# Looking through crystals that contain indium to match a required transverse speed of sound

I wanted to find out which of 8 crystals that contain indium had a transverse speed of sound of 1.9 km/s, within 0.1 km/s. The candidates were calculated one at a time with SevenNet-l3i5 in SevenNet 0.13.0.

For each candidate, the mean nearest-neighbour distance was known from earlier calculations. The values were as follows.

```
candidate,structure,mean nearest-neighbour distance (Å)
AlInCu2Te4,I-4,2.639
AlIn2Cu3O6,P-3m1,1.922
AlGa2In2Sb5,Imm2,2.727
TaInS2O2,Cmmm,2.174
In5CuSe8,F-43m,2.635
GaInAg2O4,P2/c,2.079
InB2N3,Cmc2_1,1.668
In3AuP2Te2,P-4m2,2.666
```

The choice was guided by earlier results for crystals that contain indium, in which a larger mean nearest-neighbour distance was mostly found together with a lower transverse speed of sound.

The first candidate was InB2N3, with a calculated transverse speed of sound of 3.6 km/s.

The value was too high. The next candidate therefore had a larger mean nearest-neighbour distance: AlInCu2Te4, with 2.639 Å, which gave 1.9 km/s.

This identified the crystal that had been sought, so no more candidates were checked.